At which thickness of a film with (010) faces the mean nearest-neighbour distance of HfTiN (Cmmm) comes to 2.0878 Å, within 0.0020 Å, is settled here by calculations with MACE-MPA-0 in MACE. Within this work, runs are possible at 3.7, 7.5, 11.2 and 14.9 Å and at no other settings.

At 14.9 Å, the first run yields 2.1235 Å. A value that is too high at an end of the range leaves just one direction to go. So the search moves to 11.2 Å. This run gives 2.1182 Å. Although the last step moved toward the target, it fell short, and 7.5 Å is tried next, giving 2.1178 Å. Since the last step did not go far enough, 3.7 Å comes next, giving 2.0866 Å. The tolerance is satisfied at this point, which concludes the search.